**Finding the biaxial strain in the (001) plane that gives Mg3ZnO4 (Pm-3m) a target density**

At which biaxial strain in the (001) plane does the density of Mg3ZnO4 (Pm-3m) reach 4.44 g/cm³, within 0.01 g/cm³? Answered by LDA calculations in CP2K 2026.2. Choice of setting is restricted to -1, 0, +1 and +2 %.

Start at 0 %, giving 4.50 g/cm³. Because stretching a crystal usually lowers its density and the current value is too high, +2 % is tried next. It gives 4.38 g/cm³. The last two points, joined by a straight line, give about +1.0 %. Closest available is +1 %, giving 4.44 g/cm³. The target of 4.44 g/cm³ is met within tolerance, so the search stops here.